PbSe (rock salt): vary share of Pb replaced by Cd until the density is 7.912 g/cm³ (tolerance 0.060 g/cm³). Calculated with PET-OMat-S using UPET. Runs are available only at 0, 25, 50, 75 and 100 %.

Initial setting 50 %, result 7.332 g/cm³. Below target, direction unknown from one point. Second run at 100 % gives 6.692 g/cm³. Estimate by straight line: 5 %. Next run at 0 %: 7.909 g/cm³. This is within the tolerance around the target of 7.912 g/cm³, so the search ends here after three runs.